So we have 9 crystals of space group P3m1 to pick from. Target effective hole mass: 0.53 mₑ, tolerance 0.03 mₑ. Calculations are LDA in FLEUR, one crystal at a time. Before these runs, the structures had already been relaxed, using PBE+D3(BJ).

Here is what earlier calculations give for the band gap of each candidate.

| candidate | band gap (eV) |
|---|---|
| Sn3Se5S | 0.32 |
| Mo2SeS3 | 0.62 |
| ZrHfSn2S8 | 0.79 |
| ZrPI | 1.32 |
| Hf2SeS3 | 0.35 |
| CdPbI4 | 1.76 |
| In4SeS3 | 0.42 |
| LaAlTe3 | 0.46 |
| GaInS2 | 0.71 |

For crystals of space group P3m1, a larger band gap mostly goes with a larger effective hole mass. That is what earlier results show. So it guides our choice. Let's begin with ZrHfSn2S8. We get 0.78 mₑ. That's above the target. We go for a smaller band gap: Hf2SeS3, with 0.35 eV. Result: 0.27 mₑ. From the last two points, a straight line gives a band gap of roughly 0.57 eV. Mo2SeS3 is closest among the rest, at 0.62 eV. We get 0.78 mₑ. Linear estimate: a band gap of about 0.49 eV. Closest remaining: LaAlTe3, at 0.46 eV. Value: 0.51 mₑ. That matches 0.53 mₑ. This is the one. It took four runs.